The search concerns 10 crystals of space group R3m, and the goal is a maximum zone-centre phonon frequency without LO shift of 195 cm⁻¹, within 20 cm⁻¹. With PBE in GPAW 26.7.0, the candidates are calculated one at a time. The table below lists the mean atomic mass of each candidate, which is already known.

```
candidate	mean atomic mass (u)
ZrSiC2	35.83
CuAgBr2	82.81
HfSiC2	57.65
TiSiC2	24.99
LiBTe2	68.24
CoPdSeO	65.08
NbGaC2	46.66
GeSnS2	63.86
ZnCdSe2	83.93
AlSbP2	52.67
```

Previous results for crystals of space group R3m indicate that a higher mean atomic mass mostly comes with a lower maximum zone-centre phonon frequency without LO shift. Candidates are chosen with this in mind. The first candidate is CoPdSeO, whose maximum zone-centre phonon frequency without LO shift comes out at 555 cm⁻¹. The result lies above the target. The next candidate therefore has a higher mean atomic mass, namely ZnCdSe2 at 83.93 u, and gives 199 cm⁻¹. With this result inside the tolerance, the search among the crystals stops here.